The question is at which biaxial strain in the (100) plane the density of Fe2CoNi2Pt5 (P4mm) comes to 15.51 g/cm³, within 0.03 g/cm³. It was answered by calculations with PET-OMat-S using UPET 0.3.1. Only the values -1, -0.5, 0, +0.5 and +1 % can be sampled in the calculations.

At +0.5 %, the first calculation yielded 15.32 g/cm³.

The result up to this point was too low. This, together with the fact that stretching a crystal usually lowers its density, led to -0.5 % being calculated next, and 15.53 g/cm³ was obtained.

With this, the target was reached to within the tolerance after two runs in total.

Exactly 15.51 g/cm³ would be obtained at about -0.405 %, according to interpolation between the runs.